# Searching among crystals with the antifluorite structure for a given maximum zone-centre phonon frequency without LO shift

The task is to find, among 12 crystals with the antifluorite structure, one whose maximum zone-centre phonon frequency without LO shift is 326 cm⁻¹ within 10 cm⁻¹. Candidates are calculated one by one with r2SCAN, using the unnamed code. For every candidate the mean nearest-neighbour distance is already known from earlier calculations. The table below collects these values.

| candidate | mean nearest-neighbour distance (Å) |
|---|---|
| In2Pd | 2.769 |
| Li2S | 2.464 |
| Co2P | 2.211 |
| Na2O | 2.380 |
| Mg2Si | 2.744 |
| Li2O | 1.980 |
| Pt2Si | 2.467 |
| Ga2Pt | 2.568 |
| Zn2Ge | 2.582 |
| Be2Si | 2.288 |
| Ir2Sb | 2.607 |
| Zn2Si | 2.529 |

Earlier results for crystals with the antifluorite structure show that those with a larger mean nearest-neighbour distance mostly have a lower maximum zone-centre phonon frequency without LO shift. This trend guides the choice of candidates.

The first candidate is In2Pd, whose maximum zone-centre phonon frequency without LO shift comes out at 150 cm⁻¹. Being too low, the value points to a smaller mean nearest-neighbour distance. Accordingly, Li2S (2.464 Å) is calculated next, giving 380 cm⁻¹. According to a straight line through the two most recent results, the target corresponds to a mean nearest-neighbour distance of about 2.536 Å. Of the crystals not yet calculated, Zn2Si, with 2.529 Å, lies nearest, and it gives 243 cm⁻¹. Drawing a straight line through the last two points, one expects the target at a mean nearest-neighbour distance of roughly 2.490 Å. The nearest remaining crystal is Pt2Si, with 2.467 Å, which yields 328 cm⁻¹. Here the target of 326 cm⁻¹ is met, and the crystal in question has been found after four runs.